Selection of a crystal with a specified volume per atom from crystals of space group R3m that contain tin

The search concerned 14 crystals of space group R3m that contain tin. A volume per atom of 28.18 Å³, with a tolerance of 0.70 Å³, was to be found, and the candidates were calculated one at a time at the r2SCAN level with the unnamed plane-wave code.

The following table lists the candidates together with their known mean atomic mass.

<table>
<tr><th>candidate</th><th>mean atomic mass (u)</th></tr>
<tr><td>LiAu2Sn2Pb</td><td>140.92</td></tr>
<tr><td>SnPb3Te2Se2</td><td>144.18</td></tr>
<tr><td>SiGeSn2</td><td>84.53</td></tr>
<tr><td>Si7Sn3</td><td>55.27</td></tr>
<tr><td>MgAu2Sn2Pb</td><td>143.81</td></tr>
<tr><td>Si3GeSn</td><td>55.12</td></tr>
<tr><td>Zr2Si3Sn2C3</td><td>54.02</td></tr>
<tr><td>GeSn4Te4Se</td><td>113.68</td></tr>
<tr><td>SnGeSiC</td><td>57.86</td></tr>
<tr><td>Sc2Al2SnC2</td><td>40.94</td></tr>
<tr><td>ZnSnN2</td><td>53.03</td></tr>
<tr><td>GeSn3Te4</td><td>117.39</td></tr>
<tr><td>GeSn2C</td><td>80.52</td></tr>
<tr><td>MgCd3SiSnO8</td><td>45.45</td></tr>
</table>

Since, for crystals of space group R3m that contain tin, a higher mean atomic mass has mostly been accompanied by a larger volume per atom in earlier results, candidates are chosen with this in view.

The search was started with Si7Sn3. Its volume per atom was found to be 24.27 Å³. A result below the target was obtained, so GeSn2C was selected, having a higher mean atomic mass of 80.52 u. The calculation gave 22.12 Å³. For GeSn2C, the deviation from the target increased, in contradiction to the rule of thumb. Factors other than the mean atomic mass must contribute, and further candidates were considered. A result below the target was obtained, so GeSn3Te4 was selected, having a higher mean atomic mass of 117.39 u. The calculation gave 31.94 Å³. A linear estimate from the last two results placed the target at a mean atomic mass of about 103.27 u. The nearest candidate left was GeSn4Te4Se (113.68 u), which gave 31.00 Å³. Since the last result was too high, a candidate with a lower mean atomic mass was taken. For SiGeSn2 (84.53 u), 28.13 Å³ was obtained. The target of 28.18 Å³ is thus met within the tolerance, and the search is concluded after five runs.